Matching a target ionisation energy within films that contain zinc

We search 15 films that contain zinc for an ionisation energy of 5.94 eV, within 0.05 eV, with one HSE06@PBE calculation in GPAW per candidate. Before the calculations, each structure was relaxed with PBEsol.

The band gap of each candidate, known from earlier calculations, is listed below.

```
candidate	crystal structure	film	band gap (eV)
Zn2Te3O8(001)	C2/c	11.5 Å	4.808
Zn5Te4Se(100)	I-4	18.9 Å	2.014
Mg3ZnSnO5(100)	–	9 Å, Sn at the surface	2.288
Zn3Te2Se(11-20)	P3m1	4.2 Å	3.265
ZnBe2CdTe3Se(010)	Cm	6.2 Å	2.338
Zn3HgS4(11-20)	P3m1	7.7 Å	2.918
ZnCd3Se4(010)	Cm	4.2 Å	3.115
ZnTe(10-10)	wurtzite	7.4 Å	2.617
Zn2CdHgS4(11-20)	P3m1	5.9 Å	3.023
ZnCdTe2(11-20)	–	9 Å, Te at the surface	2.358
ZnO(100)	P4_2/mnm	5.5 Å	3.230
Zn5Te2S3(100)	C2	17.8 Å	2.039
Zn2TeSe(11-20)	P3m1	4.1 Å	3.613
ZnP2(001)	P4_12_12	9.2 Å	2.133
MgZn2CdO4(010)	Cm	6.7 Å	3.018
```

For films that contain zinc, earlier results indicate that the ionisation energy is mostly higher where the band gap is larger. This guides the choice.

For the first candidate, Mg3ZnSnO5(100), the ionisation energy is 6.59 eV.

Too high. The next candidate has a smaller band gap: Zn5Te4Se(100), at 2.014 eV, gives 5.75 eV.

A linear estimate from the last two results places the target at a band gap of about 2.076 eV. The closest remaining candidate is Zn5Te2S3(100), at 2.039 eV, which gives 5.99 eV.

This result is within tolerance of the target, so this is the crystal sought.